This search looks for the shear strain between [0001] and [1-100] that gives BaVS3 (P6_3/mmc) a mean nearest-neighbour distance of 2.5363 Å, with a tolerance of 0.0005 Å. All runs use PBEsol in GPAW. The available settings are limited to 0, +1.5, +3 and +4.5 %.

At +1.5 %, the first result is 2.5465 Å. Too high, but the direction is not yet known, so the next run is at 0 %. It gives 2.5469 Å. The value moved away from the target. A run at +4.5 %, in the opposite direction, gives 2.5362 Å. This is within the tolerance. The search ends after three runs. The runs, interpolated, put exactly 2.5363 Å at about +4.47 %.

The following table gives every run described above, in order of execution.

<table>
<tr><th>strain (%)</th><th>mean nearest-neighbour distance (Å)</th></tr>
<tr><td>1.5</td><td>2.5465</td></tr>
<tr><td>0</td><td>2.5469</td></tr>
<tr><td>4.5</td><td>2.5362</td></tr>
</table>